**Search over biaxial strain in the (001) plane for a given maximum zone-centre phonon frequency without LO shift of NbSi2 (I4/mmm)**

The question is at which biaxial strain in the (001) plane the maximum zone-centre phonon frequency without LO shift of NbSi2 (I4/mmm) comes to 333.81 cm⁻¹, within 0.90 cm⁻¹. The runs use PBE in SIESTA 5.4.2. The available settings are -0.5, 0, +0.5 and +1 %. No other setting can be run.

At +1 %, the first run gives 336.05 cm⁻¹.

The first run used a setting at one end of the range. Its value was too high. Only settings on one side remain. The next run uses +0.5 %. It gives 331.46 cm⁻¹. The target 333.81 cm⁻¹ falls between two neighbouring settings, +0.5 % and +1 %. Neither result is within the tolerance. The search stops here. The nearest result comes from +1 % and is 336.05 cm⁻¹. Interpolating linearly, the target would be reached at about +0.76 %.